This search looks for the pressure at which the volume per atom of CoRuSi4 (P4/mmm) hits 13.3 Å³ to within 0.1 Å³, using r2SCAN as implemented in the unnamed code. The setup allows runs at 0, 4, 8 and 16 GPa and at nothing in between.

Starting point: 0 GPa, which gives 13.6 Å³. The current result is too high. It helps to recall that pressure lowers the volume per atom. Following that, we moved to 4 GPa, with a result of 13.3 Å³. That is within the tolerance, so the search ends here.